Looking through crystals of space group I4mm for the longitudinal speed of sound we are after

The goal is a longitudinal speed of sound of 2.33 km/s, within 0.10 km/s. The candidates are 9 crystals of space group I4mm. We compute them one by one using PET-MAD-S 1.6 in UPET 0.3.1. Here is the mean nearest-neighbour distance of each candidate. We know these from earlier calculations.

| candidate | mean nearest-neighbour distance (Å) |
|---|---|
| SrAgSi3 | 2.6764 |
| AlGaInAs3 | 2.5426 |
| LaAl3Pd | 2.6339 |
| Cs2TeICl5 | 2.8756 |
| AlGaInN3 | 1.9978 |
| AlGaInP3 | 2.4429 |
| Hf2NbC2N | 2.2501 |
| AlGaInSb3 | 2.7377 |
| KNa3Ga6 | 2.7810 |

We can lean on earlier results for crystals of space group I4mm. In those, the longitudinal speed of sound is mostly lower where the mean nearest-neighbour distance is larger. So we pick candidates with that in mind.

Take AlGaInN3 first. It gives 7.15 km/s.

Above target. We go to Cs2TeICl5, with its larger mean nearest-neighbour distance of 2.8756 Å, and get 2.28 km/s.

That is close enough to the target. This crystal is the one, and it took two runs to find.